**Finding the share of Te replaced by Se that gives MgTe (wurtzite) a chosen mean nearest-neighbour distance**

The target is a mean nearest-neighbour distance of 2.685 Å for MgTe (wurtzite), within 0.010 Å, and the variable to adjust is the share of Te replaced by Se. Each run was a calculation with PET-OMAD-S in UPET. Because the available runs cover just 0, 25, 50, 75 and 100 %, the question can only be answered to the resolution of these settings.

At 75 %, the first calculation gives 2.598 Å.

Since this is too low and a single run gives no direction, a second run followed at 100 %, giving 2.569 Å.

The change was in the wrong direction, so the next setting was 25 %, on the other side. The result is 2.683 Å.

The run at 25 % gives 2.683 Å, close enough to 2.685 Å, and the search stopped here after three runs.

The table below lists all of the runs described above, in the order in which they were carried out.

| share replaced (%) | mean nearest-neighbour distance (Å) |
|---|---|
| 75 | 2.598 |
| 100 | 2.569 |
| 25 | 2.683 |